Screening crystals that contain silicon for a target effective electron mass

Which of 10 crystals that contain silicon has an effective electron mass of 0.52 mₑ, within 0.01 mₑ? Candidates are calculated one at a time with LDA in SIESTA 5.4.2. Each candidate's minimum direct gap, as obtained in earlier calculations, is given here.

```
candidate     structure  minimum direct gap (eV)
VCoSi      half-Heusler                      1.0
Zr2SiGeO8         P-4m2                      5.0
Si3GeO8            Pmmm                      3.9
Zn2SiSnP4           I-4                      1.4
SiSn3O8            Cmmm                      1.0
SiGeSnO6             P2                      2.9
AlSiPS             P3m1                      1.8
ZnSiO3             C2/m                      3.3
SiGe3O8            Immm                      2.1
HfSi3C4            P3m1                      0.9
```

For crystals that contain silicon, the effective electron mass is mostly larger where the minimum direct gap is larger, according to earlier results. The next candidate is chosen on this basis. First, Zr2SiGeO8 is calculated. Its effective electron mass is 0.68 mₑ. To lower the result, ZnSiO3 is tried, with a smaller minimum direct gap of 3.3 eV. It gives 0.34 mₑ. The last two results give a linear estimate of about 4.2 eV for the minimum direct gap, so Si3GeO8, at 3.9 eV, is next. It gives 0.51 mₑ. The search stops here, since this crystal matches 0.52 mₑ.